Finding a target maximum zone-centre phonon frequency without LO shift within crystals that contain silicon

Goal: a maximum zone-centre phonon frequency without LO shift of 448.8 cm⁻¹, with a tolerance of 20.0 cm⁻¹. Candidates: 15 crystals that contain silicon. Method: PET-OMAD-S in UPET, one crystal per run. Known in advance, the mean atomic mass of each candidate is listed below:

```
candidate,structure,mean atomic mass (u)
SrAuSi3,I4mm,73.8
Si3Ge2Sn,P3m1,58.0
NbWSi3Ge,Amm2,72.3
Si8GeC7,Pm,23.8
ZnCu2SiSe4,I-42m,67.1
Ta2Si,I4/mcm,130.0
Si3Ge4Sn2C,Imm2,62.4
TiPdSi,Pnma,60.8
HfNb3Si4,Pmmn,71.2
HfV2Si6,C222,49.9
SiSn3C6,R3m,45.6
BaZn2Si2,I4/mmm,64.9
Pt2Ir2Si3Ge,Pm,116.4
Hf4TiTa5Si6,P3,114.7
Si5GeSn2,Pmm2,56.3
```

Earlier results for crystals that contain silicon show that a higher mean atomic mass mostly goes with a lower maximum zone-centre phonon frequency without LO shift. This guides the choice.

1. Starting with TiPdSi gives 404.9 cm⁻¹.
2. Too low. A crystal with a lower mean atomic mass comes next: Si5GeSn2, at 56.3 u. It gives 462.4 cm⁻¹.

With this result, the crystal sought is identified.